Which of 11 crystals that contain scandium reaches a shear modulus of 114 GPa, within 4 GPa? PET-OMAD-S calculations in UPET 0.3.1 test one candidate at a time.

Earlier calculations give the formation energy of each candidate:

```
candidate     structure  formation energy (eV/atom)
ScAl2Ga3N6         P3m1                      -1.056
YSc3In2N6          C2/m                      -1.237
ScInAg2         Heusler                      -0.359
Sc4Al2InN7           Cm                      -1.485
Sc4Al3GaN8           Pm                      -1.501
Sc3AlGaIn3N8         Cm                      -0.851
ScAl2B5As8           Cm                       0.049
Sc2GaInN4          R-3m                      -1.011
Sc6AlInN8            P2                      -1.664
Sc3Ta3Ga2N2        Amm2                      -0.967
ScAlInN3             Cm                      -1.052
```

Among crystals that contain scandium, those whose formation energy is higher have mostly shown a lower shear modulus in earlier results. The search uses this as a guide.

Starting with Sc4Al2InN7, the calculated shear modulus is 135 GPa. This is too high. The next candidate should have a higher formation energy. YSc3In2N6, at -1.237 eV/atom, gives 116 GPa. The result meets the target of 114 GPa, which ends the search with this crystal.